Which biaxial strain in the (110) plane gives CaLaSn6 (P4/mmm) the wanted in-plane stress

At what biaxial strain in the (110) plane does the in-plane stress of CaLaSn6 (P4/mmm) reach 0.93 GPa, within 0.20 GPa? Calculations with PET-OMAD-S in UPET answer the question. The calculations could be run only at -2, -1, +1 and +2 %.

The search begins at -2 %, which gives -1.86 GPa.

The result is too low. Basic physics says that more stretching needs more tensile stress. This makes +1 % the sensible next setting. It returns 0.84 GPa.

The value falls within the tolerance. With two runs, the search is complete.